Identifying a crystal with a set Young's modulus among crystals that contain tantalum

Which of 12 crystals that contain tantalum has a Young's modulus of 389.5 GPa, within 10.0 GPa? We calculate Young's modulus for one candidate at a time, at the PET-OMAD-S level with UPET 0.3.1.

As a starting point, the table below gives the formation energy of each candidate from earlier calculations.

<table>
<tr><th>candidate</th><th>formation energy (eV/atom)</th></tr>
<tr><td>ZrTi2TaSi4Ge4 (C222)</td><td>−0.5496</td></tr>
<tr><td>Sc2Ta2AlGa3Si4 (C2)</td><td>−0.3606</td></tr>
<tr><td>HfTiTaN3 (P-3m1)</td><td>−1.6644</td></tr>
<tr><td>TaNbSiGe (Pmm2)</td><td>−0.3374</td></tr>
<tr><td>TaW6Mo (R-3m)</td><td>−0.0450</td></tr>
<tr><td>Ta2Al5Ag (P4/mmm)</td><td>−0.1300</td></tr>
<tr><td>ZrTaCu2 (P-6m2)</td><td>0.2261</td></tr>
<tr><td>TaNb2CN2 (Immm)</td><td>−1.0325</td></tr>
<tr><td>TaNbRe2Si8 (P-1)</td><td>−0.4870</td></tr>
<tr><td>HfTa2MoC4 (Pmm2)</td><td>−0.5876</td></tr>
<tr><td>TiTaNbN3 (Amm2)</td><td>−1.4698</td></tr>
<tr><td>TaNbSb4 (P2/c)</td><td>−0.2607</td></tr>
</table>

Within crystals that contain tantalum, previous results link a higher formation energy mostly to a lower Young's modulus. The next candidate is chosen with this in mind. The calculation for Sc2Ta2AlGa3Si4 comes first and returns 118.8 GPa. Next is TiTaNbN3, whose formation energy of −1.4698 eV/atom is lower. Its result is 465.6 GPa. A straight line through the last two results puts the target at a formation energy of about −1.2264 eV/atom. Closest among those left is TaNb2CN2 (−1.0325 eV/atom), which gives 390.0 GPa. This crystal is the one sought, and the search ends after three runs.